**Finding the biaxial strain in the (001) plane at which GeSn (Cm) reaches a target mean nearest-neighbour distance**

At which biaxial strain in the (001) plane does the mean nearest-neighbour distance of GeSn (Cm) reach 2.7730 Å, within 0.0007 Å? We answer this with PBE calculations in VASP. The available settings are -1, -0.5, 0, +0.5 and +1 %. Runs at any other setting are not possible.

At -0.5 %, the first run gives 2.7661 Å.

So far the result is too low. Because stretching a crystal usually moves its atoms apart, the next setting is +0.5 %. It gives 2.7730 Å. The result lies within the tolerance of the target value. We stop.